At which pressure does the density of TiO2 (P4_2/mnm) reach 4.19 g/cm³, within 0.01 g/cm³? We answer this with calculations using PET-OMat-S in UPET. The runs are limited to 0, 3, 6 and 12 GPa.

We start at 0 GPa. The result is 4.13 g/cm³. The last result was too low. The next step follows from the fact that pressure raises the density. We therefore try 3 GPa. The run gives 4.19 g/cm³. This result matches 4.19 g/cm³ within the tolerance. So the search is complete.